To find a minimum optical phonon frequency of 66 cm⁻¹ within 1 cm⁻¹ among 9 crystals of space group Pm, candidates are calculated one at a time with SevenNet-0 in SevenNet.

The table lists the bulk modulus of each candidate from previous calculations.

```
candidate     bulk modulus (GPa)
HfCo2Si4Ge                   123
CoPdSi                       188
Co10NiPd5                    168
Ni2Pd2SiGe3                  145
CaZn2CdO4                     81
Al5CoCuIrRu2                 177
HfTiW2Si4                    159
Al4CoNiPt2                   121
NiAg2Sn                       77
```

Among crystals of space group Pm, a higher bulk modulus has mostly gone with a higher minimum optical phonon frequency in earlier results. The choice is guided by this.

For the first candidate, HfTiW2Si4, the minimum optical phonon frequency is 71 cm⁻¹. Too high. The next candidate has a lower bulk modulus: Ni2Pd2SiGe3, at 145 GPa, gives 67 cm⁻¹. This is the crystal sought, and the search ends.